Here we search for the pressure at which the lattice parameter c of ScTiN2 (P4/mmm) equals 4.255 Å to within 0.003 Å, using LDA in CP2K 2026.2. Calculations are only available at the following settings: 0, 5, 10 and 15 GPa.

At 0 GPa, the first run gives 4.279 Å.

With the value too high at this point, the physics helps: pressure usually shortens the lattice parameters. Following that, the next setting is 10 GPa, which gave 4.231 Å.

From a straight line through the two latest points, the target should lie near 5.0 GPa. At 5 GPa, the nearest available setting, we get 4.254 Å.

This meets the target of 4.255 Å within the tolerance, so no further runs are needed.

Below is the full list of runs described so far, in the order in which they were made.

| pressure (GPa) | c (Å) |
|---|---|
| 0 | 4.279 |
| 10 | 4.231 |
| 5 | 4.254 |